**The share of Te replaced by S that gives GeSnSb4Te8 (Cm) a chosen lattice parameter c**

At which share of Te replaced by S does the lattice parameter c of GeSnSb4Te8 (Cm) come to 6.8722 Å, within 0.0200 Å? Calculations with LDA in CP2K 2026.2 answer this. Runs are possible at 0, 37.5, 50 and 75 % only.

A first run at 37.5 % returns 7.0354 Å.

Too high so far. Since one run cannot show the direction, the search tries 50 % next, which gives 6.9059 Å.

The last step moved the right way but not far enough, so the next run goes further, to 75 %. It gives 6.8273 Å.

The settings 50 % and 75 % are neighbours, and the target of 6.8722 Å lies between their results, but neither result falls within the tolerance. The closest is 50 %, with 6.9059 Å. A straight line between the two results reaches the target at about 61 %.